## Target volume per atom of Ga2TeSe (P-6m2): scan over pressure

The question was at which pressure the volume per atom of Ga2TeSe (P-6m2) would come to 25.793 Å³, with a tolerance of 0.100 Å³. Calculations with r2SCAN+D3(BJ) in the unnamed code were used to answer it. Runs could be carried out only at 0, 1, 2, 3 and 4 GPa.

We started at 0 GPa, which gave 27.381 Å³. Because pressure lowers the volume per atom, a value that was too high pointed towards 2 GPa. The run at 2 GPa gave 25.737 Å³. This met the requirement, and no further runs were made. An interpolation between the runs gave about 1.93 GPa as the setting for exactly 25.793 Å³.